Candidate by candidate, PBEsol calculations in ABINIT test 11 crystals of two elements for an effective electron mass within 0.01 mₑ of 0.34 mₑ. Earlier calculations already give the minimum direct gap of each candidate, listed below.

| candidate | minimum direct gap (eV) |
|---|---|
| YF3 (ReO3 type) | 7.798 |
| Li3Sb (Fm-3m) | 2.423 |
| GaAs (zinc blende) | 0.412 |
| Mg3P2 (P-3m1) | 1.755 |
| InF3 (ReO3 type) | 4.257 |
| AlN (wurtzite) | 4.100 |
| AgBr (rock salt) | 2.572 |
| Al2O3 (R-3c) | 5.958 |
| Ga2S3 (R-3c) | 0.759 |
| ZnSe (zinc blende) | 1.238 |
| MgS (rock salt) | 3.671 |

In earlier results for crystals of two elements, candidates whose minimum direct gap is larger mostly have an effective electron mass that is larger. This guides which one the search tries.

The search starts with ZnSe. Its effective electron mass is 0.09 mₑ.

To raise the value, we try InF3, with a minimum direct gap of 4.257 eV, which is larger. It returns 0.40 mₑ.

A linear estimate places the target at a minimum direct gap of about 3.673 eV. The candidate nearest to that is MgS, at 3.671 eV, and it gives 0.34 mₑ.

That matches the target of 0.34 mₑ, and the search ends after three runs.